The question here is at which pressure the minimum direct gap of AlGaIn2P4 (R3m) reaches 0.788 eV, within 0.007 eV, and we answer it with LDA calculations in Quantum ESPRESSO. The geometries were taken from an earlier relaxation with r2SCAN. Because runs can only be done at 0, 1, 2 and 3 GPa, the question has to be settled at one of these settings.

The first run, at 0 GPa, gives 0.656 eV.

Since the extreme setting we began with gave a value that was too low, the search could only proceed in one direction. Running 1 GPa next gave 0.706 eV.

A straight line through the last two runs reaches the target at about 2.6 GPa. The nearest available setting is 3 GPa, and it gives 0.792 eV.

This meets the tolerance, and the search is finished.